Among 11 crystals of four elements, a crystal with a mean nearest-neighbour distance of 2.5434 Å is sought, within a tolerance of 0.0400 Å. Each candidate is calculated in turn, with PET-OMAD-S in UPET.

For all candidates, the mean atomic mass is available in advance. The values are as follows.

| candidate | mean atomic mass (u) |
|---|---|
| Ge2SnSe2S (P3m1) | 75.7 |
| HgPbSeS (P3m1) | 129.7 |
| Mg2ZnSe2S (Cmc2_1) | 50.7 |
| SnBiSbS4 (I-4m2) | 82.5 |
| LuNi2B2C (I4/mmm) | 54.3 |
| Ba2HfTiO6 (Amm2) | 59.7 |
| TaMoCN (P-6m2) | 75.7 |
| Ag2AsPN4 (I-4) | 47.2 |
| VW2CN2 (Amm2) | 76.4 |
| MgCdTeSe (P4/mmm) | 85.8 |
| Cd8TeSe3S4 (Pm) | 87.0 |

Earlier results for crystals of four elements show that those with a higher mean atomic mass mostly have a larger mean nearest-neighbour distance. This trend guides the choice of candidates here.

The search began with LuNi2B2C. Its mean nearest-neighbour distance came out as 1.8318 Å. Too low. Following the rule of thumb, Cd8TeSe3S4 was chosen next for its higher mean atomic mass of 87.0 u, and it gave 2.5647 Å. This identifies the crystal in question, and no further candidates were examined.